TiO2 (P4_2/mnm): matching a target density by adjusting the biaxial strain in the (001) plane

For TiO2 (P4_2/mnm), we look for the biaxial strain in the (001) plane at which the density comes to 4.46 g/cm³ within 0.01 g/cm³. All runs use Buckingham and are done in LAMMPS. Runs can be done at -1.5, -0.75, 0, +0.75 and +1.5 %, but not at any setting in between or beyond.

At +1.5 %, the first result is 4.28 g/cm³. The current result is too low. Given that stretching a crystal usually lowers its density, the setting 0 % is the sensible next step, and it yields 4.37 g/cm³.

A straight line through the last two runs reaches the target at about −1.50 %. The nearest available setting is −1.5 %, which gives 4.46 g/cm³. That is close enough to the target of 4.46 g/cm³, so the search ends after three runs.